Which of the crystals of space group R3m that contain selenium has the band gap we want

I used HSE06 in VASP to find which of 16 crystals of space group R3m that contain selenium reaches a band gap of 0.6 eV. The tolerance was 0.1 eV, and each run covered one candidate. The geometries come from an earlier relaxation with PBEsol. That is not the method behind the values here.

For all candidates, the mean atomic mass is known beforehand:

| candidate | mean atomic mass (u) |
|---|---|
| GePb4TeSe4 | 134 |
| MgPbSeS | 86 |
| Cd5Se4S | 91 |
| Zn3Cd2Se2S3 | 68 |
| Tl3AsSe3 | 132 |
| BePb3SeS3 | 101 |
| Cd5Te2Se2S | 101 |
| YInSeS | 79 |
| Tl3BiSe3 | 151 |
| AlFeAs2Se6 | 71 |
| CdPb3Se3S | 125 |
| Hg2SeS | 128 |
| Zn2SeS | 60 |
| Cd2SeS | 84 |
| Tl3SbSe3 | 139 |
| Mg2SeS | 40 |

For crystals of space group R3m that contain selenium, earlier results link the two properties in opposite directions. Those with a higher mean atomic mass mostly have a smaller band gap. I picked candidates on that basis. The search began with MgPbSeS. That gives 1.3 eV. The result is above the target. I moved to a crystal with a higher mean atomic mass, BePb3SeS3 with 101 u. It comes out at 0.9 eV. Too high, so I picked CdPb3Se3S, whose mean atomic mass is higher at 125 u. Its result is 0.9 eV. The value is too high. Next came GePb4TeSe4, with a higher mean atomic mass of 134 u. That gives 0.7 eV. That matches the target of 0.6 eV. The search ends with this crystal, after four runs.